The aim is to find the share of Mo replaced by Ta at which ReMo3 (P4/mmm) has a lattice parameter a of 4.445 Å to within 0.001 Å, using r2SCAN in VASP 6.6.1. Calculations can only be run at the following settings: 0, 4.17, 8.33 and 16.67 %.

At 16.67 % the result is 4.463 Å.

Starting from an extreme setting gave a value above the target. That leaves only the settings on one side, and 4.17 % comes next, at 4.445 Å.

This is close enough to 4.445 Å, and the search ends after two runs.